## Finding the thickness of a film with (11-20) faces that gives SnPbSe2 (R-3m) a target electron affinity

At which thickness of a film with (11-20) faces does the electron affinity of SnPbSe2 (R-3m) reach 3.918 eV, within 0.030 eV? Calculations with PBE in the unnamed plane-wave code answer this. Calculations can only be carried out at the following settings: 4.3, 8.7, 13 and 17.3 Å.

A first run is made at 8.7 Å, and it gives 3.669 eV.

The value is below the target. With only one run, the direction is not yet known, so we try 17.3 Å as well and obtain 3.921 eV. No more runs are needed, since this result is within the tolerance of the target.